**Crystals that contain nitrogen: a search by band gap**

Among 10 crystals that contain nitrogen, we want one whose band gap comes to 2.8 eV, within 0.1 eV. The calculations use PBEsol+D3(BJ) in SIESTA, one candidate at a time. Before these calculations, the crystal structures had been relaxed with a different method, PBE. The mean atomic mass is already known for every candidate. Here it is:

```
candidate    structure  mean atomic mass (u)
Al2GaInN4           P1                  36.8
Ga4P3N              Cm                  48.2
In4P3N             R3m                  70.8
AlN        zinc blende                  20.5
Al2GaInN4          I-4                  36.8
Si3Ge3N8            C2                  29.6
GaAlN2            Pmm2                  31.2
Si3Ge3N8            Pm                  29.6
GaAlN2           P-4m2                  31.2
Al2GaInN4        I-42m                  36.8
```

We can use a trend seen in earlier results for crystals that contain nitrogen. Those with a higher mean atomic mass mostly have a smaller band gap, which tells us where to look.

For Ga4P3N, the first one we try, the band gap is 0.0 eV.

Since the result is too low, the next candidate should have a lower mean atomic mass. We take AlN (20.5 u) and get 3.2 eV.

That is too high, so next we try a crystal with a higher mean atomic mass: Si3Ge3N8 (C2), whose mean atomic mass is 29.6 u. It gives 2.8 eV.

That is the crystal we wanted. The search ends here.